I am searching 11 crystals that contain carbon for a density of 12.5 g/cm³, within 0.3 g/cm³, calculating one candidate at a time with PBEsol in GPAW. Known beforehand for all candidates: the mean atomic mass, as follows.

| candidate | mean atomic mass (u) |
|---|---|
| HfTaC2 (P4/mmm) | 95.9 |
| SnGeSiC (Pm) | 57.9 |
| Ti2SiCN2 (P3m1) | 27.3 |
| Mn3SnC (Pm-3m) | 59.1 |
| Ge3C (P2_1/m) | 57.5 |
| Zr2SnC (P6_3/mmc) | 78.3 |
| Si2GeC (Cmm2) | 35.2 |
| Ti4V4CN7 (Amm2) | 31.6 |
| RbNaCO3 (P3m1) | 28.1 |
| Ta4NbMoC6 (Cm) | 82.1 |
| Hf5TiC2N4 (P-3m1) | 85.0 |

Earlier results for crystals that contain carbon show that those with a higher mean atomic mass mostly have a higher density. I use this to choose the next candidate.

I started with Zr2SnC and got 7.4 g/cm³.

Too low. I moved to HfTaC2, whose mean atomic mass is higher (95.9 u), and got 13.8 g/cm³.

The linear estimate from the last two results is a mean atomic mass of about 92.3 u. The closest remaining candidate is Hf5TiC2N4, at 85.0 u, which gives 12.4 g/cm³.

This is within tolerance, so the search ends here after three runs.